### Which volume per atom gives TiC (rock salt) the wanted pressure

HSE06 calculations in VASP 6.6.1 are used to find at which volume per atom the pressure of TiC (rock salt) equals 7.0 GPa, within 2.0 GPa. The accessible settings are limited to 9.548, 9.752, 9.982, 10.158, 10.168, 10.249, 10.361 and 10.767 Å³, and no intermediate values can be run.

The first run, at 10.361 Å³, gives −9.6 GPa. It is known that a smaller volume means a higher pressure. With the current value too low, the search moves to 9.982 Å³, and the run returns −0.1 GPa.

A straight line through the last two runs reaches the target at about 9.699 Å³. The nearest available setting is 9.752 Å³, which gives 6.6 GPa. That result lies within the tolerance, so the search stops here after three runs.